### Selecting one of the films that contain aluminium by its ionisation energy

Among 14 films that contain aluminium, we look for an ionisation energy of 7.3 eV. A deviation of up to 0.1 eV is accepted. Candidates are calculated one by one with PBE+D3, using SIESTA. The crystal structures were relaxed beforehand with PBE.

Each candidate's band gap has been calculated before. The values are listed below.

```
candidate           crystal structure    film  band gap (eV)
Al2GaP3(100)                    I-4m2   5.8 Å          0.453
AlGaO3(11-20)                     R3c   7.4 Å          2.115
Al5As4P(11-20)                    R3m   6.0 Å          0.315
Al2In3SbAs4(11-20)                R3m   4.3 Å          1.704
AlIn4P5(100)                     Imm2   4.1 Å          1.977
AlGa3S6(010)                       Cm   3.7 Å          1.384
Al3As2P(11-20)                   P3m1   8.0 Å          1.238
AlN(11-20)                   wurtzite   9.4 Å          3.042
AlInAs2(11-20)                    R3m   4.2 Å          1.859
AlInP2(11-20)                     R3m   6.1 Å          0.622
Al2AsP(11-20)                    P3m1  11.9 Å          1.646
Al2O3(10-11)                     R-3c   7.9 Å          3.556
AlInCdO4(11-20)                   R3m   8.4 Å          1.093
AlGa4P5(100)                      I-4  13.1 Å          1.231
```

We use a trend from earlier results. In films that contain aluminium, the ionisation energy is mostly higher when the band gap is larger. First candidate: AlGaO3(11-20). Result: 7.0 eV. Too low. We move to a larger band gap and pick AlN(11-20), whose band gap is 3.042 eV. This gives 5.8 eV. The result for AlN(11-20) moved away from the target. This goes against the rule of thumb. So band gap is not all that counts. The search goes on. Since the result is too low, we choose a crystal with a larger band gap. This is Al2O3(10-11), at 3.556 eV. Its result is 7.3 eV. This crystal meets the target of 7.3 eV. The search ends after three runs.